**Among crystals that contain tin, a crystal with the wanted band gap**

The band gap of 10 crystals that contain tin is calculated one by one with PBEsol in Quantum ESPRESSO until one comes within 0.10 eV of 1.75 eV. For each candidate, the volume per atom is already known from earlier calculations and is given below.

| candidate | structure | volume per atom (Å³) |
|---|---|---|
| CuAgPtSn | F-43m | 15.9 |
| HfSi2SnO8 | Immm | 10.1 |
| SiGeSn2O8 | Imm2 | 10.4 |
| GeSn14C | F-43m | 31.1 |
| GeSnSe4 | P-42_1m | 25.2 |
| Sn2OF5 | C2/m | 14.4 |
| HfTiSiSnO8 | I-4m2 | 11.3 |
| HfSnPb2O6 | I4/m | 13.6 |
| NaCuSnN2 | P-4m2 | 15.5 |
| TaIrSn | half-Heusler | 19.5 |

Since earlier results for crystals that contain tin show that those with a larger volume per atom mostly have a smaller band gap, the volume per atom of each candidate offered a guide to where its band gap would lie. For the first candidate, HfTiSiSnO8, the calculated band gap is 2.70 eV. This is too high, so a crystal with a larger volume per atom is next: CuAgPtSn, whose volume per atom is 15.9 Å³. It gives 0.00 eV. A straight line through the last two results puts the target at a volume per atom of about 12.9 Å³. Of the candidates left, HfSnPb2O6 comes nearest (13.6 Å³), and it gives 2.30 eV. According to a straight line through the last two results, a volume per atom of about 14.2 Å³ should meet the target. The closest of the remaining crystals is Sn2OF5, with 14.4 Å³, which gives 1.82 eV. This crystal is the one that was looked for, and the search ends after four runs.